### Finding the biaxial strain in the (001) plane that gives ZrTiN2 (P4/mmm) a chosen maximum zone-centre phonon frequency without LO shift

This search looks for the biaxial strain in the (001) plane at which the maximum zone-centre phonon frequency without LO shift of ZrTiN2 (P4/mmm) equals 630 cm⁻¹, to within 4 cm⁻¹. All runs are done with PBEsol in VASP. Only -2.4, -1.6, -0.8 and 0 % are possible as settings for the runs.

The search starts at 0 %. The result is 581 cm⁻¹. The result of the first run, taken at an end of the available settings, is too low. This leaves the settings on one side only. With −0.8 %, the calculation gives 605 cm⁻¹.

Drawing a straight line through the last two results puts the target near −1.63 %. The next run is at −1.6 %, the nearest setting available, and gives 629 cm⁻¹. This is within the tolerance, and the search ends after three runs.

Below is a summary of all the runs, kept in the order in which they were done.

```
strain (%)  max. phonon at Γ, no LO shift (cm⁻¹)
0                                            581
−0.8                                         605
−1.6                                         629
```